Search over biaxial strain in the (001) plane for ZnSnSb2 (I-42d). Target mean nearest-neighbour distance: 2.735 Å ± 0.001 Å. Method SevenNet-0, program SevenNet 0.13.0. The available settings are -1.2, 0, +1.2 and +2.4 %, and no others can be run.

At 0 % the result is 2.720 Å.

As stretching a crystal usually moves its atoms apart, a value that is too low calls for a step toward +1.2 %. That run gives 2.727 Å.

Straight-line estimate: +2.6 %. Next run at +2.4 %, the nearest available, returns 2.735 Å.

This result is close enough to 2.735 Å, and the search ends.